Screening crystals of three elements for their maximum atomic spin moment

We look among 10 crystals of three elements for one with a maximum atomic spin moment of 0.5 μB, within 0.1 μB. The maximum atomic spin moment is calculated with AM05 in VASP, one candidate after another. For each candidate, the mean nearest-neighbour distance is already known from earlier calculations, and we list it below.

| candidate | mean nearest-neighbour distance (Å) |
|---|---|
| ZrCrN2 (P-6m2) | 2.13 |
| MgVN2 (P6_3/mmc) | 2.06 |
| Al2NiS4 (C2/m) | 2.35 |
| Zr3Mn3Sn2 (P-6m2) | 2.94 |
| TiCoGe (P-62m) | 2.44 |
| FeCoNi2 (R-3m) | 2.45 |
| FeCo2Sn3 (Cmmm) | 2.59 |
| PaBaO3 (cubic perovskite) | 2.41 |
| MnNiSb (half-Heusler) | 2.52 |
| MnPtSb (half-Heusler) | 2.66 |

For crystals of three elements, earlier results indicate that the maximum atomic spin moment is mostly larger where the mean nearest-neighbour distance is larger. The choice of candidates follows this trend.

1. Our first calculation is for Zr3Mn3Sn2, and the result is 3.1 μB.
2. Since the value is too high, we choose FeCoNi2, which has a smaller mean nearest-neighbour distance of 2.45 Å. The calculation yields 2.4 μB.
3. The result lies above the target, and we therefore turn to a crystal with a smaller mean nearest-neighbour distance: MgVN2, whose mean nearest-neighbour distance is 2.06 Å. It gives 0.5 μB.

This crystal therefore meets the target of 0.5 μB within the tolerance, and the search ends after three runs.